For MgTe (NiAs type), the question is which thickness of a film with (10-10) faces brings the electron affinity to 4.50 eV, within 0.02 eV. Runs with PBEsol in the unnamed plane-wave code settle it. For this question the available settings are 7.2, 10.9, 14.5 and 18.1 Å, and the answer must be drawn from among them.

The first run, at 14.5 Å, gives 4.39 eV.

Too low, then. To learn which way the value moves, a second run is made at 18.1 Å, yielding 4.50 eV.

The target of 4.50 eV is thus met within the tolerance, and the search ends.